For InAs (zinc blende), the mean nearest-neighbour distance is to be brought to 2.597 Å, within 0.005 Å, by varying the share of As replaced by P. Calculations with PBE in the unnamed code supply the values. The accessible settings are limited to 0, 25, 50, 75 and 100 %.

Run one is made at 0 % and gives 2.679 Å. A value too high at the extreme setting leaves settings on one side only. Of these, 50 % comes next. Its result is 2.616 Å. The last two runs, joined by a straight line, meet the target near 65 %. Of the available settings, 75 % is closest. It gives 2.597 Å. This is within the tolerance, and the search ends.